### Finding a wanted mean nearest-neighbour distance among crystals that contain copper

We search 11 crystals that contain copper for a mean nearest-neighbour distance of 2.598 Å, within 0.030 Å. Each candidate is calculated in turn with PBEsol in VASP 6.6.1.

The mean atomic mass of each candidate is already known. It is listed below.

```
candidate   structure  mean atomic mass (u)
Mg2ScCuS4        Amm2                  35.7
Cu6Sn5           C2/c                  88.6
CaCu2GeTe4      I-42m                  93.8
NbCuO3           R-3c                  40.9
K5CuSb2          R-3m                  62.8
Cu3Ag3SnP        Pmm2                  83.0
TiCu2PbO4       I-4m2                  55.8
Sr2CuWO6        Fm-3m                  51.9
LiCu2Ge       Heusler                  51.7
CdCuGeO4       Pmc2_1                  44.7
Cu3BiTe4        I-42m                 113.8
```

Among crystals that contain copper, earlier results link a higher mean atomic mass to a larger mean nearest-neighbour distance in most cases. We use this to choose.

1. First candidate: Sr2CuWO6. Result: 2.103 Å.
2. To bring the value up, a crystal with a higher mean atomic mass is chosen. This is Cu6Sn5 (88.6 u), which gives 2.580 Å.

That is within the tolerance, so this crystal is the one sought. The search took two runs.